Calculations with PET-OMat-S in UPET search 15 crystals of space group P-6m2 for an elastic constant C33 of 155.59 GPa, within 20.00 GPa. One candidate is calculated at a time. Earlier calculations provide the mean nearest-neighbour distance of all candidates. They are collected in the table below.

| candidate | mean nearest-neighbour distance (Å) |
|---|---|
| VBC | 1.857 |
| SiSn | 2.505 |
| Al6NiPt | 2.503 |
| NiCu6Pt | 2.557 |
| TaCrN2 | 2.125 |
| NbCrN2 | 2.118 |
| Ti2PI | 2.600 |
| Ti4ZnPbC2 | 2.340 |
| TiWSN | 2.232 |
| Cu2AgSb | 2.592 |
| Hf6GaSn | 3.071 |
| RbAl6Au4 | 2.741 |
| GaAg6Sn | 2.946 |
| RhRu3 | 2.648 |
| In2Ag3Au3 | 2.969 |

Earlier results for crystals of space group P-6m2 suggest a rule. A larger mean nearest-neighbour distance mostly comes with a lower elastic constant C33. Candidates were chosen with this in mind.

The first calculation, for RhRu3, gives 555.52 GPa. This is too high. A crystal with a larger mean nearest-neighbour distance is next. This is Hf6GaSn, with a mean nearest-neighbour distance of 3.071 Å. It gives 168.73 GPa. This crystal is the one sought. The search needed two runs in total.